At which pressure does Ga3InSe2S2 (P3m1) reach a density of 5.17 g/cm³, within 0.03 g/cm³? This is answered with SevenNet-0+D3(BJ) calculations in SevenNet. Only the settings 0, 1.5, 3 and 4.5 GPa are available for calculation.

At 0 GPa, the first run yields 4.64 g/cm³. The search has so far given a value that is too low. We used the fact that pressure raises the density to choose the next setting. That setting is 3 GPa. The result is 5.02 g/cm³. A linear estimate from the last two runs places the target near 4.2 GPa. The run at 4.5 GPa, the nearest available setting, gives 5.17 g/cm³. The deviation from 5.17 g/cm³ is within the tolerance. In total, the search took three runs.